The aim was to find the biaxial strain in the (0001) plane at which the volume per atom of Zn2CdHgS4 (P3m1) reached 22.22 Å³, within 0.06 Å³. Each run was an r2SCAN calculation in GPAW 26.7.0. The settings open to the runs were limited to -2, -1, 0, +1 and +2 %.

The starting point was 0 %, where the value came out as 22.48 Å³. The last value was too high. The next setting, -2 %, was taken from the side indicated by the fact that stretching a crystal usually gives it more volume, and the run gave 21.90 Å³. A straight line through the last two runs reached the target at about -0.9 %. The nearest available setting was -1 %, which gave 22.19 Å³. Since this lay within the tolerance, the search was complete.

The table below lists all runs described above, in the order in which they were made.

```
strain (%),volume per atom (Å³)
0,22.48
-2,21.90
-1,22.19
```